Among 12 crystals of space group P4/mmm, we look for one with an elastic constant C33 of 276 GPa, within 20 GPa. The elastic constant C33 is calculated with PET-OMAD-S in UPET for one candidate after another.

The mean nearest-neighbour distance of each candidate is known from earlier calculations and is listed below.

```
candidate   mean nearest-neighbour distance (Å)
Ta2NbRu3                                 2.6839
ZrTaCN                                   2.2407
ZnNi                                     2.4855
Ti2NbRu3                                 2.6512
La6MgGa                                  3.4283
Cs2NaInI6                                3.1216
Zn2AsH                                   2.1434
Tl3I2Br                                  3.4965
Nb4CN3                                   2.1821
Cs2SnPbCl6                               2.9972
Mg2GePBr3                                2.7000
CaIn2Sn                                  3.2536
```

A useful guide comes from earlier results for crystals of space group P4/mmm. Those with a larger mean nearest-neighbour distance mostly have a lower elastic constant C33, so we pick candidates with this in mind. The first candidate is Cs2SnPbCl6, and its elastic constant C33 comes out as 58 GPa. Since we are below the target, we choose a crystal with a smaller mean nearest-neighbour distance. ZnNi, at 2.4855 Å, gives 199 GPa. A linear estimate from the last two results points to a mean nearest-neighbour distance of about 2.2061 Å. Of those left, Nb4CN3 is nearest at 2.1821 Å. It gives 617 GPa. This is too high, so we turn to a crystal with a larger mean nearest-neighbour distance: ZrTaCN, whose mean nearest-neighbour distance is 2.2407 Å. It gives 554 GPa. With four runs completed, the search has found nothing, and it is worth seeing why it stops. The rule guiding the search, applied to the results so far, calls for a mean nearest-neighbour distance between 2.2407 Å and 2.4855 Å when aiming at 276 GPa. No untried candidate falls between those values. The closest we came was 199 GPa, for ZnNi.